Band gap of ZnCN2 (I-42d) as a function of share of Zn replaced by Mg

We look for the share of Zn replaced by Mg that brings the band gap of ZnCN2 (I-42d) to 4.07 eV (tolerance 0.03 eV), calculating with PBEsol in VASP 6.6.1. Only the settings 0, 25, 50, 75 and 100 % are available for runs.

The search begins at 75 %, with a result of 3.76 eV. Too low, but one run alone gives no direction. A second run at 100 % gives 4.08 eV. With this result inside the tolerance, the search is complete.